**Search over strain along [001] under uniaxial stress for a chosen minimum direct gap in Zn3CdHgTe5 (Cm)**

Question: at which strain along [001] under uniaxial stress does the minimum direct gap of Zn3CdHgTe5 (Cm) reach 0.529 eV, within 0.005 eV? Answered by calculations with PBEsol in VASP 6.6.1. Only the following settings are open for runs: 0, +1, +2 and +3 %.

Run 1, at 0 %, gives 0.557 eV. The starting setting was the end of the available range, and its value was too high. The search can move in one direction only. Next: +1 %, giving 0.529 eV. That meets the target 0.529 eV within tolerance. Search stopped after two runs.